# Finding a wanted Young's modulus among crystals that contain titanium

Among 10 crystals that contain titanium, I wanted to find one with a Young's modulus of 183.2 GPa, allowing 8.0 GPa. Rather than calculating all of them, I computed the Young's modulus with PET-OMat-S in UPET 0.3.1 for one candidate after another.

For each candidate I already have the volume per atom from previous calculations, which the following table lists.

| candidate | volume per atom (Å³) |
|---|---|
| Ti2CrSiC4 (P3m1) | 11.9 |
| TiSi2C3 (I-4m2) | 11.4 |
| TiNb3C2N2 (R3m) | 11.0 |
| Ti2PtMo (Heusler) | 15.5 |
| Ti2Ni2PtSi (P2_1/m) | 14.0 |
| TiAlNiRu (P4mm) | 13.6 |
| Ti3GaN4 (Pm-3m) | 9.8 |
| Zr2TiNbN4 (P4/mmm) | 11.3 |
| Ti3Ge (Pm-3n) | 16.1 |
| Ti4P2IBr (P-6m2) | 18.1 |

Earlier results for crystals that contain titanium show that those with a larger volume per atom mostly have a lower Young's modulus. I use this to guide the choice of the next candidate.

I began with Ti2Ni2PtSi, for which the Young's modulus comes out as 129.0 GPa. Since the value falls short of the target, the next candidate should have a smaller volume per atom. I chose Ti2CrSiC4 (11.9 Å³) and obtained 173.6 GPa. A linear estimate from the last two results places the target near a volume per atom of 11.4 Å³. The closest remaining candidate is TiSi2C3 (11.4 Å³), which gives 187.3 GPa. With 187.3 GPa, TiSi2C3 lies within the tolerance of the target, and the search ends after three runs.